The goal was to find, among 9 germanium-doped crystals that contain carbon, a crystal with a substitution energy of 2.45 eV, give or take 0.10 eV. Candidates were calculated one by one with MACE-MPA-0 in MACE.

Previous calculations supplied the starting point, namely the change in volume per atom of each candidate, listed here.

| candidate | crystal structure | defect | change in volume (%) |
|---|---|---|---|
| Ga2Mo2C | P6_3/mmc | Ge-doped, cell of 40 atoms | -0.201 |
| SiSnC2 | P3m1 | Ge-doped, cell of 36 atoms | 0.806 |
| Y3TlC | Pm-3m | Ge-doped, cell of 40 atoms | -0.617 |
| Si5SnC6 | P31m | Ge-doped, cell of 36 atoms | 0.864 |
| Nb2AlC | P6_3/mmc | Ge-doped, cell of 32 atoms | -0.705 |
| Si4SnC5 | P3m1 | Ge-doped, cell of 30 atoms | 1.034 |
| Nb2AsC | P6_3/mmc | Ge-doped, cell of 32 atoms | -0.048 |
| TiTa2C3 | P-3m1 | Ge-doped, cell of 24 atoms | 4.710 |
| CaC2 | C2/m | Ge-doped, cell of 72 atoms | 1.264 |

Among germanium-doped crystals that contain carbon, a larger change in volume per atom had mostly gone together with a higher substitution energy in earlier results. The search made use of this. The first candidate was Ge-doped Nb2AlC, with a substitution energy of 0.23 eV. The value was too low, pointing to a larger change in volume per atom. The next candidate, Ge-doped CaC2 with 1.264 %, gave 2.50 eV. That was close enough to 2.45 eV, so this crystal was the one the search had been looking for. It took two runs.